For MgZn2O3 (P6_3mc), the pressure is adjusted until the lattice parameter a comes to 3.1837 Å, within 0.0030 Å. The lattice parameter a is calculated with r2SCAN in GPAW 26.7.0. Runs are available only at 0, 3, 6 and 12 GPa.

Run one is at 3 GPa and gives 3.2302 Å. So far the result is too high. Because pressure usually shortens the lattice parameters, the search moved to 12 GPa. That run gave 3.1837 Å. The search finished after two runs. The last result is within the tolerance.